Selecting by minimum direct gap among crystals that contain phosphorus

I sought, among 13 crystals that contain phosphorus, a crystal with a minimum direct gap of 1.266 eV within 0.100 eV. The minimum direct gap was computed with PBEsol in CP2K 2026.2, one candidate at a time. The atomic positions and cell shapes are those obtained by an earlier relaxation with PBE.

To guide the search, I use the mean atomic mass, which is known for all candidates and given below.

```
candidate    structure  mean atomic mass (u)
KSn4P3O12          R3c                    40
B4SbP3           P-43m                    32
AlPO4           P3_121                    20
AlGa5P6           C222                    47
Na3PSe4        P-42_1c                    52
KSn3P3            Pnma                    70
KZn4PO3          P-6m2                    42
AlGa4P5             Cm                    46
Al3In3As2P4         Cm                    58
AlGa2InP4           Cm                    51
Mg3P2             Ia-3                    27
AlInAsP           Pmm2                    62
Al6GaP7            R3m                    32
```

My choice is guided by earlier results for crystals that contain phosphorus, in which those with a higher mean atomic mass mostly show a smaller minimum direct gap.

1. The search starts with AlPO4. Its minimum direct gap is 5.604 eV.
2. This is too high, so I turned to a crystal with a higher mean atomic mass: AlInAsP, whose mean atomic mass is 62 u. It gives 0.782 eV.
3. A linear estimate from the last two results places the target near a mean atomic mass of 58 u. The closest remaining candidate is Al3In3As2P4 (58 u), which gives 1.072 eV.
4. A straight line through the last two results puts the target at a mean atomic mass of about 55 u. Of the remaining candidates, Na3PSe4 comes nearest, at 52 u, and it gives 1.004 eV.
5. Against the tendency I had assumed, Na3PSe4 moves the value away from the target. This shows that the mean atomic mass does not determine everything. The search continues. As the value is too low, I went on to AlGa2InP4, whose mean atomic mass of 51 u is lower. The calculation gives 1.311 eV.

With this, I have found the crystal sought. The search took five runs.